At which biaxial strain in the (001) plane does the minimum direct gap of Ga6As5P (Cm) come to 0.523 eV, within a tolerance of 0.007 eV? To answer this, a series of revPBE calculations was run in Quantum ESPRESSO. The geometries were not relaxed anew here, but taken from an earlier relaxation with PBE. Calculations are available only at -2.25, -1.5, -0.75 and 0 %, so the answer can be given only in terms of these settings.

The first setting tried is -2.25 %, which gives 0.610 eV.

With the first run at one end of the range producing a value that was too high, only settings lying on one side were left to examine. Of these, -1.5 % came next, and the result was 0.574 eV.

A straight line through the last two runs reaches the target at about -0.44 %. The nearest available setting is -0.75 %, which gives 0.524 eV.

With this value inside the tolerance, the search is complete, having taken three runs in total.

Taken together, the runs of this section appear in the following table in chronological order.

```
strain (%),minimum direct gap (eV)
-2.25,0.610
-1.5,0.574
-0.75,0.524
```